It is to be determined at which biaxial strain in the (0001) plane the density of WMoTe2S2 (P-6m2) reaches 7.92 g/cm³, within 0.03 g/cm³. This is answered by calculations with PBE+D3(BJ) in VASP 6.6.1. Runs are restricted to the settings 0, +1.5, +3 and +4.5 %.

Starting at 0 %, the first result is 8.11 g/cm³.

The value obtained so far is too high. Since stretching a crystal usually lowers its density, the next run is made with +1.5 %, which gives 7.92 g/cm³. This is within the tolerance around the target of 7.92 g/cm³, and the search is ended after two runs.